Finding the pressure that gives IrSn2 (fluorite) a chosen density

We look for the pressure at which IrSn2 (fluorite) has a density of 10.909 g/cm³. A result within 0.010 g/cm³ of this counts as a match. All runs use PET-OMat-S in UPET. Before we look for an answer, keep in mind that calculations can only be run at a fixed set of settings, namely 0, 1, 2 and 3 GPa.

We begin at 3 GPa. This first run gives 11.007 g/cm³. Let us use what we know from physics. The current value is too high, and pressure raises the density. That points us toward 2 GPa, and the calculation gives 10.916 g/cm³. That result lies within the tolerance, and we can stop here. The search took two runs.